## GeSnTeSe (Amm2): setting the lattice parameter c by share of Te replaced by S

The question is which share of Te replaced by S brings the lattice parameter c of GeSnTeSe (Amm2) to 17.9267 Å, within 0.0400 Å. Calculations with PET-OMAD-S in UPET answer it. Runs are possible only at 0, 33.3, 66.7 and 100 %.

First setting: 100 %. Result: 17.0453 Å.

The first setting lay at the edge of the range. The resulting value was too low. The search could only continue in one direction. It continued with 33.3 %. The value there is 17.6656 Å.

Fitting a straight line to the last two points puts the target at about 5 %. The run at 0 %, the nearest option, gives 17.9310 Å.

This meets the target of 17.9267 Å within the tolerance. The search stops after three runs.